The question was at which biaxial strain in its plane the mean nearest-neighbour distance of ZrMoS4 (single layer) would reach 2.461 Å, within 0.001 Å. Calculations with PBE in VASP 6.6.1 were used to answer it. Only the settings 0, +1.2, +2.4 and +3.6 % were open to calculation.

The search began at +3.6 %, where the value came out at 2.486 Å. Because stretching a crystal usually moves its atoms apart, and the value up to this point was too high, +1.2 % was taken as the next setting. It yielded 2.469 Å. By a linear estimate through the last two points, the target lay at about +0.1 %. At 0 %, the nearest setting that could be used, the result was 2.460 Å. With this value inside the tolerance, the search was complete after three runs.

For reference, every run of this search is collected below in chronological order.

```json
[
  {"strain (%)": 3.6, "mean nearest-neighbour distance (Å)": 2.486},
  {"strain (%)": 1.2, "mean nearest-neighbour distance (Å)": 2.469},
  {"strain (%)": 0, "mean nearest-neighbour distance (Å)": 2.460}
]
```